Li2AgHF2 (P-3m1): adjusting the biaxial strain in the (0001) plane to set the density

The question is at which biaxial strain in the (0001) plane the density of Li2AgHF2 (P-3m1) reaches 4.207 g/cm³, within 0.020 g/cm³. I answered it with PET-MAD-S 1.6 calculations in UPET. Runs are restricted to the following settings: -3, -1.5, 0, +1.5 and +3 %.

The first run is at 0 % and gives 4.417 g/cm³. So far the value is too high. The next setting follows from the fact that stretching a crystal usually lowers its density, which points to +1.5 %. Its result is 4.310 g/cm³. A straight line through the last two runs reaches the target at about +2.9 %. The nearest available setting is +3 %, which gives 4.207 g/cm³. This is within tolerance: 4.207 g/cm³ at +3 %, against a target of 4.207 g/cm³, reached in three runs.

For reference, this is the full list of runs, in the sequence they were carried out:

| strain (%) | density (g/cm³) |
|---|---|
| 0 | 4.417 |
| 1.5 | 4.310 |
| 3 | 4.207 |